This search looks for the number of layers that gives PbI2 (P6_3mc) an electron affinity of 3.707 eV, within 0.008 eV. All runs use PBEsol+D3 in GPAW 26.7.0. Before these calculations, all structures were relaxed with r2SCAN+D3(BJ). The available settings are 1, 2, 3 and 4 layers, and no others can be run.

The first result, at 4 layers, is 3.774 eV. The first run already used the setting at one end of the range, and the result came out too high. That leaves only the settings on one side, so the next run uses 3 layers, which gives 3.748 eV.

That moved in the right direction, just not far enough. The next run is at 1 layer, with a result of 3.623 eV. The target sits between 1 layer and 3 layers, so we go to 2 layers and get 3.702 eV. This falls inside the tolerance, so the search is finished.

Every run from the steps above, in order:

| layers | electron affinity (eV) |
|---|---|
| 4 | 3.774 |
| 3 | 3.748 |
| 1 | 3.623 |
| 2 | 3.702 |